A target density among crystals of space group Pnma that contain germanium

The candidates are 12 crystals of space group Pnma that contain germanium. The goal is a density of 8.261 g/cm³, within 0.300 g/cm³. Each candidate is calculated separately with PET-OMat-S in UPET 0.3.1.

The search uses the known mean atomic mass of each candidate, given below.

| candidate | mean atomic mass (u) |
|---|---|
| TiNiGe | 59.7 |
| Ni2Ge | 63.3 |
| Pt2Ge | 154.3 |
| SrCaGe | 66.8 |
| NbIrGe | 119.3 |
| CoGe | 65.8 |
| CsGeBr3 | 89.1 |
| MnNiGe | 62.1 |
| RuGe | 86.8 |
| RhGe | 87.8 |
| Pd2Ge | 95.2 |
| MoGe2 | 80.4 |

The choice of candidates is guided by earlier results for crystals of space group Pnma that contain germanium. In these, the density is mostly higher when the mean atomic mass is higher.

Candidate one is TiNiGe. It yields 7.086 g/cm³. Since the value is too low, the next crystal needs a higher mean atomic mass. SrCaGe has a mean atomic mass of 66.8 u. Its calculated value is 3.577 g/cm³. SrCaGe breaks the expected tendency. Its result is further from the target than before. The mean atomic mass is therefore not the only factor. Since the value is too low, the next crystal needs a higher mean atomic mass. Pd2Ge has a mean atomic mass of 95.2 u. Its calculated value is 10.193 g/cm³. Fitting a straight line to the last two results gives a mean atomic mass of about 86.9 u. Of the candidates left, RuGe is closest, with 86.8 u. It yields 9.597 g/cm³. The value exceeds the target. A crystal with a lower mean atomic mass is chosen next: MoGe2, at 80.4 u. It gives 8.274 g/cm³. This crystal meets the tolerance. The search among candidates is complete.